## A set longitudinal speed of sound sought among crystals that contain molybdenum

Of 8 crystals that contain molybdenum, one was sought with a longitudinal speed of sound of 5.93 km/s, within 0.10 km/s. The longitudinal speed of sound was calculated candidate by candidate, using SevenNet-0 in SevenNet 0.13.0.

Listed below is the mean atomic mass of each candidate, known in advance.

| candidate | structure | mean atomic mass (u) |
|---|---|---|
| W2MoN3 | Imm2 | 84 |
| CrWMo2N4 | P-3m1 | 60 |
| Nb5MoN6 | Cmmm | 54 |
| TiTa2Nb2MoN6 | P-6 | 65 |
| RhIr2Mo | P3m1 | 146 |
| CrMoB2 | I4_1md | 42 |
| TaWMo2 | Heusler | 139 |
| Nb3Mo2CN4 | Amm2 | 54 |

Guide for the choice: in earlier results for crystals that contain molybdenum, those with a higher mean atomic mass mostly had a lower longitudinal speed of sound.

1. First candidate: CrWMo2N4. Its longitudinal speed of sound came out as 6.47 km/s.
2. To bring the value down toward the target, a higher mean atomic mass was tried: W2MoN3, at 84 u, which gave 6.00 km/s.

Its result lay within the tolerance, so this was the crystal looked for. The search ended after two runs.